# Locating the biaxial strain in the (0001) plane at which Zr4C3N (R-3m) attains a prescribed density

We ask what biaxial strain in the (0001) plane brings the density of Zr4C3N (R-3m) to 7.10 g/cm³, allowing a deviation of 0.01 g/cm³. The answer is sought through calculations with PBEsol in VASP 6.6.1. It should be kept in mind that the available settings are restricted to -2.25, -1.5, -0.75 and 0 %, and no calculation can be performed between or beyond them.

We begin at 0 %, where the calculation gives 6.87 g/cm³. It is known that stretching a crystal usually lowers its density. With the current value too low, this fixes the side on which the search must continue, and the run with −0.75 % returned 6.94 g/cm³.

The last two runs, joined by a straight line, suggest that the target is reached at about −2.46 %. We therefore take −2.25 %, the nearest setting, and obtain 7.10 g/cm³. This lies within the tolerance, and the search ends here.